Adjustment of the band gap of MgCdSiGeO6 (R3) by biaxial strain in the (0001) plane

The question addressed here is what biaxial strain in the (0001) plane gives MgCdSiGeO6 (R3) a band gap of 3.360 eV, within 0.040 eV. It is answered by a sequence of PBEsol calculations in VASP. Calculations are available only at the following settings: -3, -1.5, 0, +1.5 and +3 %.

The initial setting is 0 %, and the corresponding result is 3.060 eV. The result lies below the target. To establish the direction of the trend, a second run is performed at -1.5 %, with the result 3.249 eV.

Linear estimation from the two latest results suggests a setting of about -2.4 %. The nearest one available, -3 %, returns 3.382 eV. This value meets the target of 3.360 eV within the tolerance, which concludes the search.